This problem asks for the shear strain between [100] and [010] that brings the minimum direct gap of Al5In2As6P (Cm) to 1.82 eV, within 0.01 eV. Each run is an HSE06@PBE calculation in GPAW 26.7.0. The structures entering these calculations were taken from an earlier relaxation with r2SCAN. A run may be performed at each of the settings 0, +1.8, +3.6 and +5.4 %, but at no other setting.

Starting at +3.6 %, the calculation gives 1.88 eV. The value is too high, and with only one run the direction is undetermined. The second run, at +5.4 %, gives 1.82 eV. This result is acceptable within the tolerance, which ends the search.